The task is to find, among 13 crystals that contain zirconium, one with a bulk modulus of 137.0 GPa, within 5.0 GPa. Candidates are calculated one by one with PET-OMat-S+D3(BJ) in UPET.

We start from earlier calculations of the volume per atom. The table gives it for every candidate.

```
candidate              volume per atom (Å³)
ZrSnSe2S2 (Pm)                       23.884
ZrPtSi (half-Heusler)                18.606
ZrHfS4 (P-3m1)                       21.656
Zr2Hf3SeS9 (Cm)                      21.951
Zr4HfPtS12 (C2/m)                    21.274
ZrHfNi2Sn2 (R3m)                     18.504
ZrTiCo2Bi2 (P-4m2)                   18.555
ZrSeS (P-3m1)                        23.081
ZrSn3Se5S3 (Pm)                      24.363
ZrTiSe2S2 (P3m1)                     21.337
Cs4ZrHfIBr11 (Cm)                    36.629
Zr2TiZn3N6 (P31m)                    11.718
ZrPtSe4 (P2/m)                       22.572
```

Among crystals that contain zirconium, those with a larger volume per atom mostly have a lower bulk modulus. We use this trend to choose the next candidate.

We start with ZrTiSe2S2, which gives 40.3 GPa. The result is below the target, so we pick a crystal with a smaller volume per atom. This is Zr2TiZn3N6, with 11.718 Å³. It yields 182.6 GPa. Since the result is too high, the next choice is ZrHfNi2Sn2, with a larger volume per atom of 18.504 Å³. The calculation gives 135.7 GPa. The result matches the target within the tolerance. The search ends with this crystal after three runs.